Out of 12 crystals that contain silicon, one with a band gap of 0.80 eV is wanted, within 0.20 eV. The band gap of each candidate is calculated separately, with HSE06 in VASP 6.6.1. The calculations were performed on crystal structures previously relaxed with PBEsol.

The known mean atomic mass of all candidates is listed below.

| candidate | structure | mean atomic mass (u) |
|---|---|---|
| TiSi2SnO8 | I-4m2 | 29.2 |
| Si2Sn | C2/m | 58.3 |
| MgAg2SiTe4 | I-4 | 97.3 |
| SiGeSn | P3m1 | 73.1 |
| Zr2SiPb | Pmn2_1 | 104.4 |
| Si4Ge7Sn | P3m1 | 61.6 |
| Si2GeSnO8 | Imm2 | 31.3 |
| SnSiO4 | C2/m | 35.1 |
| SiCO4 | F-43m | 17.3 |
| Si9Ge2C | P3m1 | 34.2 |
| Si5Ge3 | P3m1 | 44.8 |
| Si3Ge3N8 | R-3m | 29.6 |

Earlier results for crystals that contain silicon show that those with a higher mean atomic mass mostly have a smaller band gap. This guides the choice of candidates. The search begins with TiSi2SnO8. Its band gap is 4.52 eV. Since the value is too high, the next choice is Si4Ge7Sn, with a higher mean atomic mass of 61.6 u. The result is 0.16 eV. From the last two results, a straight line reaches the target at a mean atomic mass of roughly 56.8 u. The remaining candidate closest to this is Si2Sn, at 58.3 u, and it gives 0.78 eV. The result lies within the tolerance, which makes this the crystal the search set out to find.